We want the biaxial strain in the (001) plane that brings the strain normal to the plane of Ge (diamond) to 1.04 %, to within 0.10 %. Calculations with Tersoff in LAMMPS are used to find it. The workflow can run calculations only at -2, -1, +1 and +2 %.

At +2 %, the first calculation gives −1.27 %. The current value is too low. Since a crystal that is stretched in a plane usually gets thinner across it, the next setting has to lie on the side that corrects this, which is −1 %. It gives 0.65 %. A linear estimate based on the last two runs points to about −1.6 %. At −2 %, the closest setting available, we obtain 1.32 %. Since −2 % and −1 % are neighbours and their results enclose 1.04 % without either being within the tolerance, no available setting satisfies the criterion. The closest result, 1.32 %, comes from −2 %. A straight line drawn between the two results meets the target at about −1.6 %.

All runs described so far are summarized below, listed in the order they were performed.

| strain (%) | normal strain (%) |
|---|---|
| 2 | −1.27 |
| −1 | 0.65 |
| −2 | 1.32 |